This section asks which share of Cd replaced by Zn gives MgCd2Se3 (P3m1) a lattice parameter a of 4.1932 Å, within 0.0200 Å, and answers it with r2SCAN calculations in VASP 6.6.1. Calculations can be done at 0, 33.3, 66.7, 83.3 and 100 % and at no other setting.

At 33.3 %, the first run gives 4.2213 Å. Too high as it stands, the result leaves the direction open, so a second run is made at 66.7 %, giving 4.1438 Å. The results for the adjacent settings 33.3 % and 66.7 % enclose 4.1932 Å, yet each lies outside the tolerance. The closest result belongs to 33.3 % and amounts to 4.2213 Å. Joining the two results by a straight line gives an estimate of about 45 % for the target.